Screening the maximum zone-centre phonon frequency without LO shift of crystals that contain oxygen

The search covers 9 crystals that contain oxygen, looking for a maximum zone-centre phonon frequency without LO shift of 861.7 cm⁻¹ with a tolerance of 10.0 cm⁻¹. Each candidate is calculated separately with SevenNet-l3i5+D3(BJ) in SevenNet 0.13.0.

The table below lists the mean nearest-neighbour distance of every candidate, taken from earlier calculations.

| candidate | structure | mean nearest-neighbour distance (Å) |
|---|---|---|
| Al2BiPO8 | P222 | 1.735 |
| Cd4SiSnO8 | P2/m | 2.049 |
| Sc3SbO6 | R3 | 2.094 |
| Zr2TiPb3O9 | Amm2 | 2.076 |
| Sr2HfTiO6 | I4/m | 2.110 |
| YInO3 | R32 | 2.189 |
| AgBiO2 | P4mm | 2.285 |
| CaZrO3 | P3m1 | 2.161 |
| LiAsO3 | R-3c | 1.759 |

Among crystals that contain oxygen, a larger mean nearest-neighbour distance mostly goes with a lower maximum zone-centre phonon frequency without LO shift, according to earlier results. The search uses this trend to pick the next candidate.

For YInO3, the first candidate, the result is 576.3 cm⁻¹. With the result below the target, the search moves to a smaller mean nearest-neighbour distance and takes LiAsO3 (1.759 Å), which gives 861.6 cm⁻¹. The search therefore ends here, with this crystal as the one sought.